The question was at which biaxial strain in the (0001) plane the maximum atomic spin moment of VMoSe3S (P3m1) reaches 0.965 μB, within 0.008 μB. We answered it with r2SCAN+rVV10 calculations in VASP. The structures used here had been relaxed beforehand with PBE+D3(BJ). The possible settings were -2, -1, 0, +1 and +2 %, and runs were restricted to these.

At +2 %, the first calculation gave 1.142 μB.

After the first run at the end of the range gave too high a value, the only settings left were on one side of it. We ran +1 % next. The result was 1.025 μB.

This moved toward the target without reaching it, so we continued to 0 %. The result was 1.000 μB.

A linear estimate from the last two runs gave about −1.4 %. At −1 %, the nearest available setting, the result was 0.984 μB.

Drawing a straight line through the last two results put the target near −2.2 %. The closest setting we could use was −2 %. It gave 0.964 μB.

The value was within the tolerance, so we stopped after five runs.

The table below lists every run in the order it was carried out.

| strain (%) | max. spin moment of an atom (μB) |
|---|---|
| 2 | 1.142 |
| 1 | 1.025 |
| 0 | 1.000 |
| −1 | 0.984 |
| −2 | 0.964 |